## The biaxial strain in the (001) plane at which Ga3AlN4 (Pm) reaches a given band gap

To find the biaxial strain in the (001) plane at which Ga3AlN4 (Pm) has a band gap of 3.90 eV (within 0.01 eV), calculations were run with HSE06@PBE using GPAW 26.7.0. The geometries were not relaxed with the method used for the values here, but with PBEsol. The settings covered by the runs are -2.25, -1.5, -0.75 and 0 %. No other settings can be checked with this data.

A first run is made at -0.75 %. It gives 3.79 eV. That is too low, but one result alone does not tell which way to move. So the next run is at -1.5 %, which gives 3.85 eV. Drawing a straight line through the last two results puts the target near -2.12 %. The closest setting that can be used is -2.25 %, and it gives 3.90 eV. This is within the tolerance, and the search ends after three runs.

The following table gives each of these runs in turn, in the same order as they were carried out.

```
strain (%)  band gap (eV)
-0.75                3.79
-1.5                 3.85
-2.25                3.90
```